Goal: the pressure at which the change in volume per atom of Al4Ni5Cu3 (P3m1) reaches −8.906 %, within 0.300 %. Calculations use PBEsol in VASP. The available settings are 5, 10, 15 and 20 GPa. No others can be run.

The search starts at 15 GPa, which gives −7.100 %.

Above target. With one point the trend is unknown, so 20 GPa is tried next. Result: −8.954 %.

Done. 20 GPa, with −8.954 %. Total: two runs.

Exactly −8.906 % corresponds to about 19.87 GPa, interpolated between runs.